**The Fermi velocity of Fe2CoGe (F-43m) as a function of biaxial strain in the (110) plane**

Problem: determine the biaxial strain in the (110) plane that gives Fe2CoGe (F-43m) a Fermi velocity of 4.38 ×10⁵ m/s ± 0.03 ×10⁵ m/s. Method: MS-B86bl, as run in VASP. All calculations used structures previously relaxed with PBEsol. For this question, the available settings are -2, -1, 0, +1 and +2 % only.

At +1 %, the starting point, the result is 4.00 ×10⁵ m/s. The value is too low. To learn which way it moves, a second run is made at +2 %, and the result is 3.81 ×10⁵ m/s. From a linear estimate based on the last two runs, the target should be reached at roughly -1.0 %. The nearest available setting is -1 %, so the next run is made there. It gives 4.36 ×10⁵ m/s. This agrees with the target of 4.38 ×10⁵ m/s to within the tolerance, which ends the search after three runs.